# Selecting from crystals that contain tin by maximum zone-centre phonon frequency without LO shift

We search 11 crystals that contain tin for one with a maximum zone-centre phonon frequency without LO shift of 865 cm⁻¹ to within 20 cm⁻¹, running vdW-DF-C09 calculations in SIESTA 5.4.2 one candidate at a time. Here is the volume per atom of each candidate, as found in earlier calculations.

```json
[
  {"candidate": "Sn2Se3S", "structure": "Fmm2", "volume per atom (Å³)": 25.05},
  {"candidate": "Ba2TiSnO6", "structure": "Fm-3m", "volume per atom (Å³)": 13.44},
  {"candidate": "Si3Sn", "structure": "P3m1", "volume per atom (Å³)": 23.80},
  {"candidate": "ReSnS4", "structure": "P-6m2", "volume per atom (Å³)": 19.37},
  {"candidate": "ZrSnPb2O6", "structure": "P4mm", "volume per atom (Å³)": 14.27},
  {"candidate": "HgSnS2", "structure": "P4/mmm", "volume per atom (Å³)": 21.96},
  {"candidate": "Ca2TiSnO6", "structure": "Fm-3m", "volume per atom (Å³)": 12.36},
  {"candidate": "Sn5C3", "structure": "P-43m", "volume per atom (Å³)": 20.68},
  {"candidate": "Mg2Sn", "structure": "antifluorite", "volume per atom (Å³)": 25.80},
  {"candidate": "Ba2SnO4", "structure": "I4/mmm", "volume per atom (Å³)": 16.58},
  {"candidate": "Sn3Se2S", "structure": "P-3m1", "volume per atom (Å³)": 26.38}
]
```

We let earlier results for crystals that contain tin guide the choice. In those, the ones with a larger volume per atom mostly have a lower maximum zone-centre phonon frequency without LO shift.

For Sn5C3, the first candidate, we obtain 471 cm⁻¹. That is too low, so the next candidate should have a smaller volume per atom: Ca2TiSnO6, with 12.36 Å³. It gives 878 cm⁻¹. That lies close enough to 865 cm⁻¹, so this is the crystal the search was meant to find.